## Selection of crystals that contain aluminium by formation energy

This search looked among 13 crystals that contain aluminium for one with a formation energy of -0.653 eV/atom, within 0.030 eV/atom. Candidates were calculated one after another using PBE in CP2K. Earlier calculations had already given the volume per atom for every candidate, as shown in the following table.

| candidate | volume per atom (Å³) |
|---|---|
| AlGa5Sb5P (Cm) | 28.72 |
| Al3In2Sb2As3 (Cm) | 28.60 |
| Al5BP3N3 (Cm) | 14.19 |
| ScAl2Ga3N6 (P3m1) | 11.93 |
| AlGa (R-3m) | 17.55 |
| AlIn2AsP2 (Cm) | 25.55 |
| Al2B3Sb5 (C2) | 22.75 |
| Sc3AlC (Pm-3m) | 18.31 |
| ZrAlMo4N6 (P-3m1) | 10.25 |
| AlCo2Si2 (P-3m1) | 12.33 |
| GaAlSb2 (P3m1) | 30.34 |
| ScAlBi2 (R-3m) | 27.55 |
| Al3Sb2As (Imm2) | 27.94 |

In earlier results for crystals that contain aluminium, those with a larger volume per atom mostly also had a higher formation energy, and this trend guided the search.

AlGa5Sb5P was taken as the first candidate. Its formation energy was -0.198 eV/atom. This was too high, so a crystal with a smaller volume per atom came next: Sc3AlC, with a volume per atom of 18.31 Å³. It gave -0.637 eV/atom. The value was within the tolerance, so this crystal was taken as the result of the search.